The task is to find, among 10 crystals of space group Cm, a crystal with a bulk modulus of 45.7 GPa, within 8.0 GPa. Candidates are calculated one at a time with PET-OMat-S in UPET. Values of mean nearest-neighbour distance for all candidates are available from previous calculations:

```json
[
  {"candidate": "Na5Sb5P6H2", "mean nearest-neighbour distance (Å)": 2.4731},
  {"candidate": "ZnCd2HgSe4", "mean nearest-neighbour distance (Å)": 2.5897},
  {"candidate": "ZnCdHgS3", "mean nearest-neighbour distance (Å)": 2.4355},
  {"candidate": "BiSb3Te3Se3", "mean nearest-neighbour distance (Å)": 2.9099},
  {"candidate": "Si6GeSn2C3", "mean nearest-neighbour distance (Å)": 2.0853},
  {"candidate": "AlB3Bi2As2", "mean nearest-neighbour distance (Å)": 2.2225},
  {"candidate": "Zr2Ti3MoN6", "mean nearest-neighbour distance (Å)": 2.1305},
  {"candidate": "Zr2Hf4C5N", "mean nearest-neighbour distance (Å)": 2.3074},
  {"candidate": "Al5InSb4As2", "mean nearest-neighbour distance (Å)": 2.5926},
  {"candidate": "NiPt3Si4", "mean nearest-neighbour distance (Å)": 2.3760}
]
```

Earlier results for crystals of space group Cm show that a larger mean nearest-neighbour distance mostly comes with a lower bulk modulus. This trend guides the choice of candidates. For NiPt3Si4, the first candidate, the bulk modulus comes out as 170.4 GPa. This is above the target, so the next candidate has a larger mean nearest-neighbour distance: ZnCd2HgSe4, with a mean nearest-neighbour distance of 2.5897 Å. It gives 45.7 GPa. This matches the target within the tolerance, so this crystal is the one sought.